The electron affinity of films that contain sulfur and the search for a wanted value

The question here is which of 15 films that contain sulfur has an electron affinity of 3.77 eV, within 0.07 eV. The electron affinity is calculated with LDA in CP2K, for one candidate at a time. Before these calculations were made, the structures had been relaxed with a different method, PBEsol.

The band gap of each candidate is already known from earlier calculations and is listed in the following table.

| candidate | crystal structure | film | band gap (eV) |
|---|---|---|---|
| Na3AsS4(001) | I-43m | 14.0 Å | 1.493 |
| Zn3Cd2Se2S3(11-20) | R3m | 8.0 Å | 1.915 |
| Zn2SeS(10-10) | P6_3mc | 10.1 Å | 1.537 |
| GaCuSeS(010) | Cc | 7.7 Å | 1.184 |
| PbSO3(001) | Pnma | 10.2 Å | 3.227 |
| Hg5Si2Ge3S5(11-20) | – | 9 Å, Si at the surface | 0.455 |
| ZnS(110) | zinc blende | 9.5 Å | 2.307 |
| Zn3Hg2S5(11-20) | – | 8 Å, S at the surface | 1.475 |
| Zn5Te3S2(11-20) | R3m | 6.1 Å | 1.718 |
| CaZrS3(010) | Pnma | 5.5 Å | 1.632 |
| Pb5TeSeS3(11-20) | R3m | 4.3 Å | 1.453 |
| In2S3(0001) | R-3c | 5.9 Å | 1.172 |
| Ag2S(100) | Cmcm | 4.7 Å | 1.946 |
| LaSO(110) | Cmce | 10.7 Å | 1.647 |
| HgGeS(11-20) | – | 9 Å, Ge at the surface | 0.444 |

Earlier results for films that contain sulfur show that those with a larger band gap mostly have a smaller electron affinity. This guides the choice among the candidates.

1. The first candidate is HgGeS(11-20), whose electron affinity comes out as 4.49 eV.
2. The value is above the target, and the next candidate is therefore In2S3(0001), whose band gap of 1.172 eV is larger. Its result is 4.92 eV.
3. That In2S3(0001) moves the result away from the target runs against the rule of thumb and indicates that more than the band gap is involved. The search continues from here. Being too high, this points towards a larger band gap. The candidate Ag2S(100), with a band gap of 1.946 eV, gives 3.91 eV.
4. As the last result is too high, we move to ZnS(110), whose band gap is larger at 2.307 eV, and obtain 3.75 eV.

The value lies within the tolerance, so this is the crystal the search was meant to find.